At what biaxial strain in the (100) plane is the volume per atom of Ta5NbPtIr (Pmm2) equal to 17.071 Å³, within 0.040 Å³? We settle this with PBE calculations in VASP. Only the settings -1, 0, +1 and +2 % can actually be computed here.

Our first calculation is at 0 %, and it gives 17.342 Å³. So far the result is too high. We know that stretching a crystal usually gives it more volume. That points us to −1 %, and this run gives 17.092 Å³. That is within the tolerance, so the search ends here after two runs.